From a set of 11 crystals of three elements, a crystal with a band gap of 0.68 eV, within 0.07 eV, is to be found by successive LDA calculations with GPAW 26.7.0. The geometries used here were obtained from an earlier relaxation with PBEsol. Known values of the mean atomic mass are given for all candidates in the following table.

| candidate | structure | mean atomic mass (u) |
|---|---|---|
| Si3SnC4 | P3m1 | 31 |
| GaInO3 | R-3 | 47 |
| Al3SbP2 | Imm2 | 44 |
| Al3NiPt | P3m1 | 67 |
| CoNiS2 | P-3m1 | 45 |
| Al2GaP3 | I-4m2 | 36 |
| Si3GeO8 | P-4 | 24 |
| Hf2GeSn | R3m | 137 |
| AlFe2Rh | P4/mmm | 60 |
| Zn3Te2S | C222 | 81 |
| Ag6AsP | P4/mmm | 94 |

In previous results for crystals of three elements, the mean atomic mass and the band gap tend to move in opposite directions, so a higher mean atomic mass is taken to indicate a smaller band gap when candidates are selected.

A value of 0.00 eV is obtained for Al3NiPt, the first candidate.

As the result is too low, CoNiS2 is calculated next, its mean atomic mass of 45 u being lower. It yields 0.00 eV.

Since this result is too low, a crystal with a lower mean atomic mass is selected next: Si3SnC4, with 31 u, which gives 1.03 eV.

A linear estimate from the last two results puts the target near a mean atomic mass of 36 u. The nearest remaining candidate, Al2GaP3, with 36 u, yields 1.51 eV.

The result for Al2GaP3 moves away from the target, contrary to the rule of thumb, indicating that mean atomic mass alone does not determine the outcome. The search is continued. A higher mean atomic mass is sought next because the value is too high, and Al3SbP2, with a mean atomic mass of 44 u, gives 0.67 eV.

This crystal is therefore the one sought, and the search was ended after five runs.